The question is this. Which of 11 films with (010) faces has an ionisation energy of 5.006 eV, within 0.040 eV? The ionisation energy is calculated for one candidate at a time, with PBEsol in GPAW. The crystal structures had been relaxed beforehand with LDA. For each candidate, the band gap has already been calculated. We collect these values here.

| candidate | crystal structure | film | band gap (eV) |
|---|---|---|---|
| ZnHg2Te2S(010) | – | 13 Å, S at the surface | 0.3 |
| ZnHg2Te3(010) | – | 13 Å, Te at the surface | 0.7 |
| HfSnS3(010) | Pnma | 5.5 Å | 1.5 |
| Al3GaSbAs3(010) | Cm | 10.2 Å | 0.6 |
| ZnHg2Te2Se(010) | – | 13 Å, Se at the surface | 0.5 |
| Ge2Sb2Se5(010) | Cm | 11.2 Å | 0.5 |
| Ga3AlAs4(010) | Cm | 7.9 Å | 1.5 |
| Sb4Te3S3(010) | C2/m | 8.2 Å | 0.8 |
| Si2N2O(010) | Cmc2_1 | 8.2 Å | 3.2 |
| Li3Zn2SbO6(010) | C2/m | 13.4 Å | 2.5 |
| Ta2O5(010) | Cmmm | 12.9 Å | 0.7 |

The choice is guided by a trend. For films with (010) faces, those with a larger band gap mostly show a higher ionisation energy. First, Al3GaSbAs3(010) is calculated. Its ionisation energy is 5.093 eV. Too high. We move to a smaller band gap and select ZnHg2Te2Se(010), with 0.5 eV. There the value is 5.013 eV. With this result the target is met. The search ends here.